To find a crystal with a transverse speed of sound of 4.062 km/s (within 0.040 km/s) among 9 crystals of space group P4/mbm that contain silicon, I ran PET-OMat-S calculations in UPET 0.3.1, one candidate after another. Here are the mean nearest-neighbour distances of the candidates, as known from previous calculations:

```json
[
  {"candidate": "Ti2PdSi2", "mean nearest-neighbour distance (Å)": 2.46},
  {"candidate": "Zr2TaSi2", "mean nearest-neighbour distance (Å)": 2.59},
  {"candidate": "Hf2TaSi2", "mean nearest-neighbour distance (Å)": 2.58},
  {"candidate": "Ti2RuSi2", "mean nearest-neighbour distance (Å)": 2.46},
  {"candidate": "Ti2IrSi2", "mean nearest-neighbour distance (Å)": 2.47},
  {"candidate": "Ti2PtSi2", "mean nearest-neighbour distance (Å)": 2.47},
  {"candidate": "TiTa2Si2", "mean nearest-neighbour distance (Å)": 2.52},
  {"candidate": "Lu2Pd2Si", "mean nearest-neighbour distance (Å)": 2.74},
  {"candidate": "Zr2WSi2", "mean nearest-neighbour distance (Å)": 2.57}
]
```

I chose candidates with one trend in mind: in earlier results for crystals of space group P4/mbm that contain silicon, those with a larger mean nearest-neighbour distance tend to have a lower transverse speed of sound.

1. The first candidate was Lu2Pd2Si, with a transverse speed of sound of 1.782 km/s.
2. The value falls short, which calls for a smaller mean nearest-neighbour distance. Ti2PdSi2, with 2.46 Å, gave 4.038 km/s.

This crystal fits the target, so no further candidates needed checking.